The question for BaSrZr2O6 (P4/mmm) is at which pressure its volume per atom reaches 14.462 Å³, within 0.020 Å³. We answer it with rigid-ion Morse calculations in LAMMPS. The calculations can only be run at the following settings: 0, 1.5, 3, 4.5 and 6 GPa.

The first run, at 0 GPa, gives 14.578 Å³.

Our current result is too high. We know from physics that pressure lowers the volume per atom. This points to 1.5 GPa as the next setting, and the calculation gives 14.459 Å³.

With this value inside the tolerance, the search is complete after two runs.

An interpolation between the runs suggests that the value would be exactly 14.462 Å³ at about 1.46 GPa.